To find a crystal with an elastic constant C44 of 85 GPa (tolerance 3 GPa) among 10 crystals that contain yttrium, we calculated candidates individually with PET-OMat-S in UPET.

As a starting point, the following table gives the formation energy of each candidate from earlier calculations.

| candidate | formation energy (eV/atom) |
|---|---|
| Y3Mg4Sc (Im-3m) | -0.079 |
| NaYNi4Si2 (P-6m2) | -0.443 |
| Y2ScAlN4 (R-3m) | -1.555 |
| Y2CoAgBi2 (R3m) | -0.463 |
| YAg2B2C (I4/mmm) | -0.063 |
| Y2ScGaN4 (R-3m) | -1.325 |
| Y2ScInN4 (R-3m) | -1.298 |
| Y2Sc2InN5 (R3m) | -1.411 |
| Y2AlCo2As (P4mm) | -0.637 |
| Y3In2N5 (R-3m) | -0.974 |

For crystals that contain yttrium, earlier results indicate that the elastic constant C44 is mostly lower where the formation energy is higher. This served as a guide in the search.

For NaYNi4Si2, the first candidate, the calculated elastic constant C44 is 18 GPa.

Being too low, the value calls for a lower formation energy. For Y2ScAlN4, with -1.555 eV/atom, the result is 106 GPa.

Following the linear estimate of about -1.290 eV/atom for the formation energy, the next candidate was Y2ScInN4 (-1.298 eV/atom), which yields 83 GPa.

No other candidates were needed, because this crystal meets the target of 85 GPa within the tolerance.